Here the task is to find the biaxial strain in the (11-20) plane that brings the maximum zone-centre phonon frequency without LO shift of MoS2 (P6_3/mmc) to 473.1 cm⁻¹, with a tolerance of 0.4 cm⁻¹. The runs are done with LDA in CP2K. Keep in mind that the only settings I am able to compute are -1, 0, +1 and +2 %.

My first calculation is at 0 %. It gives 478.4 cm⁻¹. So far the result is too high, but one point alone does not show the direction. At −1 % I obtain 481.1 cm⁻¹. From a straight line through the two latest points I estimate about +2.0 %. So I run at +2 %, the nearest setting available, and find 473.1 cm⁻¹. This is near enough to 473.1 cm⁻¹, and the search is finished.